The aim here is to find the biaxial strain in the (001) plane at which Cs3AuGe4 (Pmmn) attains a volume per atom of 35.4 Å³, to within 0.2 Å³. The volume per atom is computed with PBEsol in VASP 6.6.1. It should be kept in mind that the calculations were restricted to -1.2, 0, +1.2 and +2.4 %.

Starting at -1.2 %, the result is 34.4 Å³.

The current value is too low, and the physics offers a clear guide here: stretching a crystal usually gives it more volume. Following this, the search turns to 0 %, where the value is 35.1 Å³.

The direction was correct, though the step was not large enough. At +1.2 %, further on, the value is 35.9 Å³.

The search ends without a suitable setting. The target, 35.4 Å³, falls between the results for 0 % and +1.2 %, two adjacent settings, and neither lies within the tolerance. The nearer result is that of 0 %, at 35.1 Å³. Interpolating linearly between them suggests the target would be reached near +0.4 %.

The table below lists every run described above, in the order in which it was carried out.

```
strain (%)  volume per atom (Å³)
-1.2                        34.4
0                           35.1
1.2                         35.9
```